For TiSnPb2O6 (Pmm2), the biaxial strain in the (100) plane giving a minimum direct gap of 1.97 eV, within 0.01 eV, was sought. The runs used PBEsol in GPAW 26.7.0. Runs were available for -1, 0, +1 and +2 %, and only for these.

Starting at 0 %, the calculation returned 2.13 eV.
Since the result was too high and a single run gave no direction, a second run followed at +1 %. The result was 2.05 eV.
A straight line through the last two runs reached the target at about +2.0 %. The nearest available setting was +2 %, which gave 1.97 eV.
This lay close enough to 1.97 eV, and the search was ended after three runs.